Using SCAN in GPAW 26.7.0, we calculate the mean nearest-neighbour distance of 9 crystals of three elements one by one until one reaches 2.43 Å, within 0.02 Å. Each candidate's mean atomic mass is known from the start and appears in the following table.

```
candidate	mean atomic mass (u)
TaPtRu2 (Heusler)	144.5
TiIrAs (half-Heusler)	105.0
SrTiO3 (R3m)	36.7
LaNbO4 (P-4m2)	49.3
HfIrAs (half-Heusler)	148.5
TiNiGe (half-Heusler)	59.7
TaNbCo6 (P4/mmm)	78.4
ZrIrAs (half-Heusler)	119.5
ZnBeS2 (P-4m2)	34.6
```

To choose among the candidates, we use what earlier results for crystals of three elements show: a higher mean atomic mass mostly comes with a larger mean nearest-neighbour distance.

The first candidate is SrTiO3, with a mean nearest-neighbour distance of 2.05 Å.

Since the result lies below the target, we turn to a crystal with a higher mean atomic mass. This is TiIrAs, at 105.0 u, and it gives 2.53 Å.

A straight line through the last two results puts the target at a mean atomic mass of about 90.8 u. Of the candidates left, TaNbCo6 comes nearest (78.4 u), and it gives 2.54 Å.

The rule of thumb fails for TaNbCo6, whose result lies further from the target. Something besides the mean atomic mass plays a part, and the search continues. Since the result lies above the target, we turn to a crystal with a lower mean atomic mass. This is TiNiGe, at 59.7 u, and it gives 2.42 Å.

The search ends with this crystal, after four runs.